Tuning the volume per atom of Nb2AsP (Imm2) through the strain along [001] under uniaxial stress

To find the strain along [001] under uniaxial stress at which Nb2AsP (Imm2) attains a volume per atom of 16.27 Å³, within 0.01 Å³, we performed a series of PBEsol calculations with VASP 6.6.1. Since runs are possible only at -0.75, 0, +0.75 and +1.5 %, the answer is restricted to these values.

Starting at 0 %, we obtain 16.33 Å³. It is known that stretching a crystal usually gives it more volume. As the current result was too high, this pointed to −0.75 % as the next setting, and the run there gave 16.27 Å³. This value lies within the tolerance, so the search was complete after two runs.